Among 14 crystals of space group R-3m, we look for a volume per atom of 13.4 Å³, within 0.9 Å³, and run WC in SIESTA 5.4.2 on one candidate at a time.

The following table lists the mean atomic mass, known beforehand for every candidate.

| candidate | mean atomic mass (u) |
|---|---|
| Na4HgAs2 | 63.2 |
| Mg2CuAg3 | 72.6 |
| Pb5Se2S3 | 129.0 |
| CaMgO2 | 24.1 |
| BaPbBr6 | 103.0 |
| Si7C | 26.1 |
| ScZn2Al3O8 | 27.5 |
| Na4HgSb2 | 76.6 |
| Na4HgP2 | 50.6 |
| AlCo | 43.0 |
| Li2HCl | 12.6 |
| MgSnO2 | 43.8 |
| CaHgO2 | 68.2 |
| MgMn4O8 | 28.6 |

Earlier results for crystals of space group R-3m show that those with a higher mean atomic mass mostly have a larger volume per atom. This guides the choice of candidates.

The search starts with Na4HgAs2 and yields 27.9 Å³.

Too high. The next candidate, Li2HCl, has a lower mean atomic mass (12.6 u) and yields 13.0 Å³.

The calculation on Li2HCl gives 13.0 Å³, which meets the target of 13.4 Å³. The search ends after two runs.